# Tuning SiO2 (rutile) to a chosen density by varying the biaxial strain in the (001) plane

Using VASP with PBE+D4, we search for the biaxial strain in the (001) plane at which SiO2 (rutile) has a density of 4.16 g/cm³, to within 0.01 g/cm³. Runs can be done at 0, +0.8, +1.6 and +2.4 %, but not at any setting in between or beyond.

We start at 0 % and get 4.21 g/cm³. Physics helps here: stretching a crystal usually lowers its density. As the current value is too high, we move to +0.8 %. The result is 4.16 g/cm³. This lies within the tolerance, and we stop here after two runs.